**Matching a prescribed density of states near the Fermi level within crystals that contain niobium**

Which of 13 crystals that contain niobium has a density of states near the Fermi level of 0.271 states/eV per atom, to within 0.010 states/eV per atom? The density of states near the Fermi level is obtained candidate by candidate from r2SCAN+SOC calculations in the unnamed code. A relaxation with r2SCAN preceded these calculations and supplied the crystal structures. The table below lists the candidates together with their known mean atomic mass.

| candidate | structure | mean atomic mass (u) |
|---|---|---|
| HfNbC | R3m | 94.47 |
| Nb2SbC | P6_3/mmc | 79.90 |
| NbGe2 | P6_222 | 79.39 |
| TiTa2NbC4 | I-4m2 | 68.84 |
| HfTaNbN3 | I4mm | 82.39 |
| NbPt2Mo | Pmm2 | 144.75 |
| NbWSi2C4 | P3m1 | 47.62 |
| Nb2AlN | P6_3/mmc | 56.70 |
| NbRuMoC | P-6m2 | 75.48 |
| NbSiC2 | P-4m2 | 36.25 |
| Nb5W2 | I4/mmm | 118.89 |
| TiTa2NbN4 | R3m | 69.84 |
| HfNb2N3 | I4/mmm | 67.72 |

In earlier work on crystals that contain niobium, crystals with a higher mean atomic mass were mostly found to have a higher density of states near the Fermi level. The search uses this tendency to select candidates.

1. The first candidate is Nb5W2, with a density of states near the Fermi level of 0.947 states/eV per atom.
2. This is too high, so a crystal with a lower mean atomic mass is taken next: NbSiC2, whose mean atomic mass is 36.25 u. It gives 0.280 states/eV per atom.

With its result inside the tolerance, this crystal is the one sought, and no further candidates are examined.